Finding the share of Ge replaced by Si that gives NbCoGe (half-Heusler) a chosen volume per atom

Using HSE06 in VASP 6.6.1, we look for the share of Ge replaced by Si at which NbCoGe (half-Heusler) has a volume per atom of 14.329 Å³, give or take 0.030 Å³. In this workflow the setting can take the values 0, 25, 50, 75 and 100 % and nothing in between.

We start at 25 % and obtain 14.765 Å³. The result lies above the target. A second run at 50 % is needed to find the direction, and it gives 14.617 Å³.

The linear estimate from the last two runs is about 99 %, so the next run is at 100 %, the nearest available setting. It gives 14.328 Å³. Since this is close enough to 14.329 Å³, within the tolerance, no further runs are needed. The search took three runs in total.